The target is a volume per atom of 11.93 Å³, with a tolerance of 0.60 Å³. We compute candidates from 12 crystals of three elements one after the other, using RPBE in VASP. We start from the mean atomic mass, which is known for all candidates:

```
candidate         structure  mean atomic mass (u)
SrCu2As2             I4/mmm                 72.91
ZrSiS                P4/nmm                 50.46
SrVO3      cubic perovskite                 37.31
BaLiF3     cubic perovskite                 40.25
BaTiO3                 P4mm                 46.64
TaSbSe               P4/mmm                127.23
Pd3PbC                Pm-3m                107.69
InAgI2                P-3m1                119.12
Li2RuN2               P-3m1                 28.59
BPO4                    I-4                 17.63
HfSiO4             I4_1/amd                 45.10
SrAuSi3                I4mm                 73.77
```

Earlier results for crystals of three elements show that those with a higher mean atomic mass mostly have a larger volume per atom. This guides the choice of the next candidate.

Candidate one is BaLiF3, which yields 14.06 Å³. The result lies above the target. We move to a lower mean atomic mass and choose SrVO3 (37.31 u), which yields 11.91 Å³. That is within the tolerance, so the search has found its crystal.